Here is how I found the shear strain between [001] and [110] at which InP (zinc blende) has a mean nearest-neighbour distance of 2.538 Å, to within 0.001 Å. All runs were done with r2SCAN+D3(BJ) in GPAW. Bear in mind that the calculations can be set up at 0, +1.8, +3.6 and +5.4 % and at no other settings.

My starting point was 0 %, and the result there was 2.545 Å. With the first run at the very end of the range and its value too high, there was just one direction left to go. +3.6 % came next and gave 2.532 Å. From a linear estimate based on the last two runs, the target should lie near +1.9 %, so I went to the nearest available setting, +1.8 %, and got 2.538 Å. Since this lies within the tolerance, the search was complete after three runs.